## Strain along [100] under uniaxial stress as a control parameter for the volume per atom of Pt2Ir2Si3Ge (Pm)

This section determines the strain along [100] under uniaxial stress at which the volume per atom of Pt2Ir2Si3Ge (Pm) equals 15.141 Å³ to within 0.010 Å³, using r2SCAN calculations in VASP 6.6.1. Runs can be performed at 0, +1, +2 and +3 % and at no other settings.

The first run, at 0 %, gives 15.000 Å³.

The current value is too low. It is known that stretching a crystal usually gives it more volume. The search therefore moves to +1 %, which yields 15.070 Å³.

The straight line through the two most recent results meets the target at roughly +2.0 %. At +2 %, the nearest setting that can be used, the calculation gives 15.137 Å³.

The target, 15.141 Å³, is thus reached within the tolerance after three runs.